For Bi2SeO2 (I4/mmm), I look for the shear strain between [001] and [100] at which the mean nearest-neighbour distance comes to 2.471 Å, within 0.001 Å, using PET-OMAD-S+D3(BJ) in UPET 0.3.1. I can run the calculations at 0, +0.75, +1.5 and +2.25 % and at no other settings.

My first run is at 0 %. It gives 2.481 Å. The first run was made at an extreme of the available settings, and the value obtained was too high. Only the settings on one side therefore remain, and +0.75 % is taken next. It gives 2.476 Å. From the last two runs, a linear estimate gives about +1.50 %. The nearest available setting is +1.5 %, and there I get 2.471 Å. It falls within the tolerance, which ends the search after three runs.